Share of Ba replaced by Sr needed to reach a target transverse speed of sound for BaS (rock salt)

For BaS (rock salt), runs with PBEsol in Quantum ESPRESSO search for the share of Ba replaced by Sr that brings the transverse speed of sound to 2.720 km/s, within 0.060 km/s. At settings other than 0, 25, 75 and 100 %, no runs can be done.

Starting at 25 % yields 2.549 km/s. One point cannot show which way raises the value, so a second run is made at 0 %: 2.432 km/s. From the last two results, a straight line suggests roughly 62 %. The nearest choice is 75 %, which gives 2.847 km/s. The search ends without a match. Results for 25 % and 75 %, which are neighbours among the available settings, lie on either side of 2.720 km/s, yet both fall outside the tolerance. The nearer one is 75 %, with 2.847 km/s. Linear interpolation puts the target at roughly 54 %.